## GePb4C3 (P-4m2): choice of biaxial strain in the (001) plane for a target strain normal to the plane

Question: which biaxial strain in the (001) plane brings the strain normal to the plane of GePb4C3 (P-4m2) to −2.281 %, within 0.300 %? Method: PBEsol in CP2K 2026.2. The settings that can be computed are -2, -1, +1 and +2 %.

First run: 1.240 % at −1 %.

The last result was too high. The choice of the next setting follows from the fact that a crystal that is stretched in a plane usually gets thinner across it. That setting is +2 %. It yields −2.233 %. That is within the allowed distance from −2.281 %. The search is complete.